The question is which of 12 crystals that contain gallium reaches a formation energy of -0.166 eV/atom to within 0.040 eV/atom. Candidates are calculated one after another with revTPSS in VASP 6.6.1. The table below lists the mean nearest-neighbour distance of each candidate, taken from earlier calculations.

```
candidate                  mean nearest-neighbour distance (Å)
Al2GaBN4 (I-42m)                                          1.73
Sc3GaIn4N8 (P3m1)                                         2.10
GaInO3 (cubic perovskite)                                 2.06
GaFe3 (Cu3Au type)                                        2.55
Ga4InAs5 (I-4)                                            2.48
GaIn3S6 (R3)                                              2.51
GaSb (zinc blende)                                        2.65
GaIn2Sb2P (I-4m2)                                         2.63
AlGaCo2 (P4/mmm)                                          2.45
Sc4AlGaN6 (Cmmm)                                          2.14
Al2Ga2InAs5 (Cm)                                          2.47
AlGaInAs3 (P3m1)                                          2.48
```

The choice is guided by earlier results for crystals that contain gallium: in most of them, a larger mean nearest-neighbour distance is accompanied by a higher formation energy. First to be calculated is GaInO3, with -1.180 eV/atom. This is too low, so a crystal with a larger mean nearest-neighbour distance is taken next: GaSb, with 2.65 Å. It gives -0.097 eV/atom. Joining the two latest results by a straight line places the target near a mean nearest-neighbour distance of 2.61 Å. GaIn2Sb2P, with 2.63 Å, is the nearest remaining candidate and yields -0.061 eV/atom. The result for GaIn2Sb2P moved away from the target, contrary to the working rule, so the mean nearest-neighbour distance is not all that counts. The search continues. Since the value lies above the target, GaFe3 is chosen for its smaller mean nearest-neighbour distance of 2.55 Å. Its result is -0.188 eV/atom. The result matches the target of -0.166 eV/atom, so this crystal is the one looked for, found after four runs.